This search goes through 10 crystals that contain lead until one reaches a mean nearest-neighbour distance of 2.11 Å within 0.04 Å. Calculations use LDA in SIESTA, one candidate at a time. The candidates and their known mean atomic masses are listed here.

```json
[
  {"candidate": "CaPbO2 (Pmma)", "mean atomic mass (u)": 70},
  {"candidate": "SnPbTeSe (P4/nmm)", "mean atomic mass (u)": 133},
  {"candidate": "Pb2SeS3 (Fmm2)", "mean atomic mass (u)": 98},
  {"candidate": "BaSn2PbSe6 (P4/mmm)", "mean atomic mass (u)": 106},
  {"candidate": "SiPbC2 (R3m)", "mean atomic mass (u)": 65},
  {"candidate": "PbTe (P6_3/mmc)", "mean atomic mass (u)": 167},
  {"candidate": "NaLi2Pb (Heusler)", "mean atomic mass (u)": 61},
  {"candidate": "Mg2PbTe2Se (Imm2)", "mean atomic mass (u)": 98},
  {"candidate": "Ga2PbO4 (Ama2)", "mean atomic mass (u)": 59},
  {"candidate": "BaHf2PbO6 (P4/mmm)", "mean atomic mass (u)": 80}
]
```

For crystals that contain lead, earlier results link a higher mean atomic mass to a larger mean nearest-neighbour distance in most cases. This trend guides which candidate is tried next.

1. First, BaSn2PbSe6 is calculated, giving a mean nearest-neighbour distance of 2.83 Å.
2. Above the target, so the search turns to a lower mean atomic mass. Ga2PbO4, at 59 u, yields 1.91 Å.
3. A linear estimate from the last two results points to a mean atomic mass near 69 u. The closest remaining candidate is CaPbO2, at 70 u, with a result of 2.36 Å.
4. A straight line through the last two results puts the target at a mean atomic mass of about 64 u. Of the remaining candidates, SiPbC2 comes nearest (65 u) and gives 1.97 Å.

Status: no hit. The results collected so far and the search rule narrow the mean atomic mass of the wanted crystal to between 65 u and 70 u. None of the candidates not yet run lies inside this window. The closest value was 1.97 Å, for SiPbC2.